## Finding the biaxial strain in the (001) plane that gives Hf3CN2 (C2/m) its target mean nearest-neighbour distance

For Hf3CN2 (C2/m), we are looking for the biaxial strain in the (001) plane that gives a mean nearest-neighbour distance of 2.198 Å within 0.003 Å. Each run is a PBEsol calculation in VASP. We can carry out the calculations at -3, -2, -1 and 0 %, and at no other settings.

First up is the run at 0 %, which gives 2.252 Å. Our current value is too high, and stretching a crystal usually moves its atoms apart. That tells us which side to search, so the next setting was -1 %, giving 2.235 Å. A linear estimate from the last two runs points to about -3.2 %. The nearest available setting is -3 %, and it gives 2.198 Å. This meets the target of 2.198 Å within the tolerance, and the search is finished.